To find the strain along [001] under uniaxial stress at which the volume per atom of LiF (rock salt) is 8.008 Å³, within 0.006 Å³, I ran a series of calculations with PBEsol in Quantum ESPRESSO. Runs are possible only at -0.8, 0, +0.8 and +1.6 %, so that is the set of settings to choose from.

The first setting was 0 %, with a result of 7.990 Å³. The value so far was too low, and since stretching a crystal usually gives it more volume, the next setting had to lie on the side that corrects this. I chose +0.8 %, which gave 8.021 Å³. The search ended without a match. The target of 8.008 Å³ lies between the results for the neighbouring settings 0 % and +0.8 %, but neither comes within the tolerance. +0.8 % is the closer one, giving 8.021 Å³. Interpolating linearly between the two, the target would be reached at about +0.46 %.